Selection of a crystal by density from crystals that contain niobium

Calculations with PET-OMat-S in UPET are made for one candidate at a time, to find which of 10 crystals that contain niobium has a density of 7.8 g/cm³ within 0.2 g/cm³.

For every candidate, the mean atomic mass is already available, as listed below.

```
candidate     structure  mean atomic mass (u)
HfTi2Nb3C6         C2/m                  52.1
Ta2NbC3             P-6                  81.8
NbW3         Cu3Au type                 161.1
TaNbSe5            Amm2                  95.5
TaNbAgMo3          Cmm2                 111.6
Nb3Al8             C2/m                  45.0
NbCoCu             Imma                  71.8
Sr2NbGaO6        P4/mmm                  43.4
NbVW2Si4Ge4        Pmmm                  76.2
TaNbCrMoC2         P3m1                  74.3
```

Among crystals that contain niobium, a higher density is mostly seen where the mean atomic mass is higher, according to earlier results. This guides the selection.

As the first candidate, Ta2NbC3 is calculated, and its density comes out as 11.0 g/cm³. As the value is too high, Nb3Al8 is calculated next, its mean atomic mass being lower at 45.0 u. The result is 4.6 g/cm³. The last two results, joined by a straight line, suggest a mean atomic mass of about 63.4 u. Among those left, NbCoCu (71.8 u) is closest, and it gives 9.0 g/cm³. The result exceeds the target, and a candidate with a lower mean atomic mass is therefore chosen, namely HfTi2Nb3C6 (52.1 u). It yields 7.7 g/cm³. This crystal matches the target of 7.8 g/cm³, and the search is stopped.